The task is to find, among 8 films that contain beryllium, a crystal with an electron affinity of 1.79 eV, within 0.10 eV. We calculate the electron affinity for one candidate after another, with LDA in GPAW. Before these calculations, the structures were relaxed with a different method, PBE.

The following table gives the band gap for each candidate, as obtained in earlier calculations.

| candidate | crystal structure | film | band gap (eV) |
|---|---|---|---|
| Be3Se2O(11-20) | – | 11 Å, O at the surface | 3.14 |
| ZnBe3TeSe2S(010) | Cm | 7.6 Å | 2.00 |
| ZnBe3O4(010) | Amm2 | 6.8 Å | 0.43 |
| BeSe(11-20) | – | 11 Å, Se at the surface | 4.16 |
| BeGeAsP(11-20) | R3m | 7.6 Å | 0.30 |
| BeCdHgTe3(11-20) | P3m1 | 8.9 Å | 1.16 |
| BeO(100) | P4_2/mnm | 11.6 Å | 6.55 |
| ZnBeO2(11-20) | P3m1 | 4.5 Å | 2.57 |

To choose among the candidates, we use a trend seen in earlier results for films that contain beryllium: those with a larger band gap mostly show a smaller electron affinity. The first candidate is ZnBeO2(11-20), and its electron affinity comes out as 3.99 eV. Since the value is too high, the next candidate should have a larger band gap. We take BeO(100), with 6.55 eV, which gives 0.42 eV. That lies below the target, so we look for a smaller band gap. The choice is BeSe(11-20), whose band gap is 4.16 eV, and the result is 2.05 eV. At this point the search has found no crystal that fits. The wanted band gap should lie between 4.16 eV and 6.55 eV, as the results and the guiding rule indicate, and no candidate left to try lies in that range. Across three runs, the closest value was 2.05 eV, for BeSe(11-20).